For Ag (hcp), the biaxial strain in the (11-20) plane is adjusted until the calculated density lies within 0.010 g/cm³ of 10.251 g/cm³. All runs use EAM in LAMMPS. Calculations are available only at the following settings: -1.5, -0.75, 0, +0.75 and +1.5 %.

Starting at 0 %, the result is 10.406 g/cm³. Present result: too high. Relevant relation: stretching a crystal usually lowers its density. Next setting: +0.75 %. Result at +0.75 %: 10.330 g/cm³. The linear estimate based on the last two runs is +1.53 %. At +1.5 %, the nearest setting available, the result is 10.247 g/cm³. The tolerance is met, and no further runs are needed. The search took three runs.